## Search over biaxial strain in the (001) plane for a target density in ZrHf2GeO8 (C2)

The biaxial strain in the (001) plane is sought at which ZrHf2GeO8 (C2) has a density of 8.455 g/cm³ (tolerance 0.020 g/cm³). Runs are done with LDA in the unnamed code. The search is confined to -1.2, 0, +1.2 and +2.4 %, since runs are possible at these settings only.

A first run at 0 % gives a value of 8.548 g/cm³. The result so far is too high, and stretching a crystal usually lowers its density. On that basis the search continues with +1.2 %, which returns 8.447 g/cm³. The search ends here, since the result is close enough to the target. Total: two runs.